Target: a volume per atom of 27.9 Å³ within 0.6 Å³, among 10 crystals that contain phosphorus. Each candidate is calculated in turn with PBE in the unnamed code. Already known for all candidates is the mean atomic mass:

| candidate | mean atomic mass (u) |
|---|---|
| BP (rock salt) | 20.89 |
| AsP (rock salt) | 52.95 |
| YTl4P (F-43m) | 156.23 |
| GeB4P (F-43m) | 24.47 |
| Be2P (I4_1/amd) | 16.33 |
| Ga3InP4 (Cmmm) | 55.99 |
| InP2 (P-6m2) | 58.92 |
| GeSnP6 (R3m) | 47.15 |
| La2GaP3 (I4/mmm) | 73.41 |
| Nb2P3 (P6/mmm) | 55.75 |

Earlier results for crystals that contain phosphorus show that a higher mean atomic mass mostly goes with a larger volume per atom. This guides the choice among the candidates. For BP, the first candidate, the volume per atom is 10.1 Å³. Since the value is too low, the search moves to a higher mean atomic mass: YTl4P (156.23 u), giving 28.3 Å³. This crystal meets the target 27.9 Å³ within the tolerance and ends the search after two runs.